We calculate the band gap of MgSn5O6 (P4mm) with PBE+D3(BJ) in VASP 6.6.1 at several values of the biaxial strain in the (001) plane until it equals 0.52 eV within 0.02 eV. The search is restricted to the settings -0.8, 0, +0.8 and +1.6 %.

At 0 %: 0.47 eV. The value falls short of the target. A second run at -0.8 %, to find the direction, gives 0.36 eV. Reversing direction, the run at +0.8 % gives 0.59 eV. The target 0.52 eV lies between the results for 0 % and +0.8 %, but neither is within the tolerance. Closest is 0 %, with 0.47 eV. A straight line between the two reaches the target at about +0.33 %.